Which of the crystals of space group I-42m that contain sulfur has the wanted minimum direct gap

Which of 9 crystals of space group I-42m that contain sulfur has a minimum direct gap of 1.33 eV, within 0.05 eV? Calculations in GPAW with LDA answer this, one candidate after another. Earlier calculations give the formation energy of each candidate. The table lists them.

| candidate | formation energy (eV/atom) |
|---|---|
| ScGaCu2S4 | -0.9736 |
| MgCu2SiS4 | -0.8380 |
| AlGaCu2S4 | -0.8089 |
| GaCu2BS4 | -0.5706 |
| ZnCu2GeS4 | -0.5740 |
| Li2CdSnS4 | -0.9395 |
| Mg2GaAgS4 | -1.0517 |
| ZnCu2SiS4 | -0.6798 |
| Li2ZnSnS4 | -0.9832 |

For crystals of space group I-42m that contain sulfur, earlier results link formation energy and minimum direct gap. When the formation energy is higher, the minimum direct gap is mostly smaller. This guides the search.

We start with Li2ZnSnS4. The calculation gives 1.71 eV. Since the result is too high, the next candidate has a higher formation energy. It is MgCu2SiS4, whose formation energy is -0.8380 eV/atom. The calculation gives 1.74 eV. The result for MgCu2SiS4 moved away from the target. This goes against the rule of thumb. So the formation energy is not all that counts. The search goes on. Since the result is too high, the next candidate has a higher formation energy. It is ZnCu2SiS4, whose formation energy is -0.6798 eV/atom. The calculation gives 1.32 eV. The result lies within the tolerance. So this is the crystal sought.